We look for the pressure that gives Pt2SiGe (Pmn2_1) a lattice parameter b of 5.7067 Å, within 0.0090 Å. Each run is a PBEsol calculation in GPAW 26.7.0. Runs were possible at a fixed set of settings only. These were 0, 5, 10 and 20 GPa.

A first calculation at 20 GPa gives 5.5322 Å. It is known that pressure usually shortens the lattice parameters. With the value too low, the search turns to 10 GPa. The result there is 5.6100 Å. A straight line through the last two runs hits the target at about −2.4 GPa. The nearest available setting is 0 GPa. It gives 5.7073 Å. That is within the tolerance, and the search ends.